**A target maximum atomic spin moment sought within crystals that contain germanium**

This entry records the search for a crystal, among 14 crystals that contain germanium, with a maximum atomic spin moment of 6.98 μB, within 0.20 μB. The maximum atomic spin moment is calculated with PBE+U in VASP 6.6.1, one candidate at a time.

For each candidate, the volume per atom is available from earlier work and appears in the table below.

```
candidate             volume per atom (Å³)
Tl2CoGe2O6 (C222_1)                   17.0
EuVGe3 (P6_3/mmc)                     19.6
Li2Mn3GeO8 (Cmc2_1)                   10.1
MgMnGe2O6 (C2/c)                      11.8
Mg3MnGe2O8 (P2_1/c)                   11.6
Gd2Tl15Ge2 (R-3m)                     32.8
Zn3FeGe2O8 (P2_1/c)                   11.7
K3MnGe2O7 (C2/c)                      17.9
EuRh6Ge4 (P-6m2)                      16.1
Eu2Al2GeS7 (P-42_1m)                  25.0
EuRu2Ge (P6_3/mmc)                    18.4
RbV3Ge2O9 (P6_3/mmc)                  14.5
CrGe9O20 (C2/m)                        9.8
Sr3FeGe5O14 (C2)                      13.9
```

Previous results for crystals that contain germanium suggest that the maximum atomic spin moment is mostly larger when the volume per atom is larger, and the candidates are chosen accordingly.

1. Eu2Al2GeS7 is taken as the starting candidate, and its maximum atomic spin moment is found to be 6.73 μB.
2. With the value too low, Gd2Tl15Ge2 is chosen next for its larger volume per atom of 32.8 Å³. The calculation returns 7.04 μB.

This is close enough to the target of 6.98 μB, and the search concludes with this crystal after two runs.